Band gap of ZnAlPS (R3m) as a function of thickness of a film with (11-20) faces

The aim is to set the thickness of a film with (11-20) faces so that ZnAlPS (R3m) reaches a band gap of 1.807 eV, to within 0.020 eV. Calculations with LDA in Quantum ESPRESSO are used for this. Before these calculations, each crystal structure had been relaxed with HSE06. We can only run the calculations at 5.7, 9.6, 13.4 and 17.2 Å.

At 9.6 Å, the starting point, the value is 1.749 eV. That is too low. One run cannot show which way to go, so we try a second setting, at 17.2 Å. It gives 1.810 eV. That is close enough to 1.807 eV. The search stops after two runs.